For Ge (P6_3/mmc), we search for the pressure that gives a lattice parameter c of 6.493 Å within 0.006 Å. The runs use PBEsol in Quantum ESPRESSO 7.5. Calculations are available only at 0, 1.5, 3 and 4.5 GPa.

A first run at 0 GPa yields 6.588 Å. The value so far is too high. Since pressure usually shortens the lattice parameters, the next run uses 1.5 GPa. It gives 6.533 Å. The last two runs suggest, by a straight line, about 2.6 GPa. The closest setting we can use is 3 GPa. It yields 6.497 Å. The result lies within the tolerance. The search ends after three runs.

The table below lists all runs in the order in which they were made.

```
pressure (GPa)  c (Å)
0               6.588
1.5             6.533
3               6.497
```